I searched 9 crystals that contain magnesium for an elastic constant C33 of 127 GPa, allowing 3 GPa either way, calculating one candidate at a time with PET-OMat-S in UPET. Each candidate's volume per atom is known from earlier calculations and is given in the following table.

```
candidate	structure	volume per atom (Å³)
MgPtAs2	R3m	24.48
MgAl4	R-3m	17.57
Mg2Zn3SeS4	R3m	22.03
Mg2Zn2CdS5	R3m	22.51
Mg4As2Te	P-6m2	30.44
MgTe	R3m	34.53
MgSnS2	P4/mmm	21.89
MgCu4O5	I-4m2	11.70
MgSiAs2	I-42d	24.11
```

In my earlier results for crystals that contain magnesium, those with a larger volume per atom mostly have a lower elastic constant C33. I used this to guide the choice, but only within crystals that contain magnesium.

The first candidate was MgAl4. Its elastic constant C33 came out as 105 GPa. Since the result was too low, the next candidate needed a smaller volume per atom. I chose MgCu4O5, with 11.70 Å³, and got 128 GPa. The value is close enough to 127 GPa, so this crystal is the one I wanted, found after two runs.